The density of Sb4Te3Se3 (C2/m) should reach 6.5 g/cm³, within 0.1 g/cm³. The pressure needed for this is found from PBE+D3(BJ) calculations in VASP. Calculations are available only at the following settings: 0, 1.5, 3 and 6 GPa.

The search begins at 0 GPa, with a result of 6.3 g/cm³.

Because pressure raises the density and the value so far is too low, 1.5 GPa is the setting to try next. It gives 6.5 g/cm³. The result meets the target of 6.5 g/cm³ within the tolerance, so no further run is needed. The search took two runs.